We have 13 crystals with the wurtzite structure and want one with a band gap of 1.36 eV, allowing 0.20 eV. Calculations with HSE06 in VASP are made for one candidate at a time. We did not relax the structures with the same method: that step had already been done with PBE.

For every candidate the mean atomic mass is known beforehand, and we list it below.

```
candidate  mean atomic mass (u)
ZnS                       48.72
CdSe                      95.69
MgS                       28.18
MgO                       20.15
PbS                      119.63
HgS                      116.33
GeC                       42.32
HgTe                     164.09
AlP                       28.98
AgCl                      71.66
CuCl                      49.50
MgTe                      75.95
MgSe                      51.64
```

A useful guide comes from earlier results for crystals with the wurtzite structure. Those with a higher mean atomic mass mostly have a smaller band gap, so we pick candidates with this in mind.

1. The first candidate is MgO, and its band gap comes out as 5.01 eV.
2. This is too high, so we turn to a crystal with a higher mean atomic mass: HgS, whose mean atomic mass is 116.33 u. It gives 0.41 eV.
3. Joining the last two results by a straight line, we expect the target at a mean atomic mass near 96.47 u. The closest remaining candidate is CdSe (95.69 u), which gives 1.49 eV.

This value is within the tolerance, so this crystal is the one we wanted.